**Search over pressure for a target mean nearest-neighbour distance of KNaAl2Ge2 (P4mm)**

I wanted to find the pressure at which KNaAl2Ge2 (P4mm) had a mean nearest-neighbour distance of 2.794 Å, to within 0.006 Å, and ran optB86b-vdW calculations in VASP to find it. The set of settings open to calculation was 0, 2, 4, 6 and 8 GPa, and nothing else.

My first run was at 0 GPa. It gave 2.838 Å. Since pressure usually brings the atoms closer together and the current value was too high, the next run went to 2 GPa. That run gave 2.805 Å. The step was in the right direction but too small. Going further to 4 GPa gave 2.777 Å. The target of 2.794 Å could not be reached with the available settings. It sat between the results for the adjacent settings 2 GPa and 4 GPa, neither of which was within the tolerance. 2 GPa was the closer one, at 2.805 Å, and linear interpolation suggested about 2.8 GPa.